# Selecting from crystals that contain iodine by minimum direct gap

The question is which of 8 crystals that contain iodine reaches a minimum direct gap of 2.569 eV, with a tolerance of 0.030 eV. rev-vdW-DF2 calculations in Quantum ESPRESSO test one candidate at a time.

The following values of volume per atom for the candidates come from earlier calculations.

| candidate | volume per atom (Å³) |
|---|---|
| SnPbI4 (P2/m) | 41.88 |
| SbSI (Pnma) | 30.09 |
| Ag2PbAsI (P3m1) | 27.83 |
| BiSI (Pnma) | 30.86 |
| CdPbI4 (P2/m) | 39.62 |
| Ge3SnI8 (P-6m2) | 39.48 |
| SrPbPI (R3m) | 33.09 |
| TlI (zinc blende) | 59.72 |

Earlier results for crystals that contain iodine show that those with a larger volume per atom mostly have a larger minimum direct gap, and this guides the choice.

1. The first calculation, for SnPbI4, gives 1.891 eV.
2. Too low, so the search moves to a larger volume per atom. TlI, at 59.72 Å³, gives 2.583 eV.

Its result matches the target of 2.569 eV within the tolerance, and the search stops after two runs.